To find the pressure for which the volume per atom of GaInBi2O6 (P-6m2) is 14.551 Å³ (within 0.030 Å³), I ran a series of WC calculations in SIESTA. Only 0, 1.5, 3 and 6 GPa can be used as settings.

I started at 0 GPa, which gives 14.686 Å³. The value so far is too high. Since pressure lowers the volume per atom, I moved to 3 GPa, which gave 14.391 Å³. A linear estimate from the last two points gives about 1.4 GPa, so I chose the nearest available setting, 1.5 GPa. This yields 14.536 Å³. That is close enough to the target of 14.551 Å³, and no further runs were needed.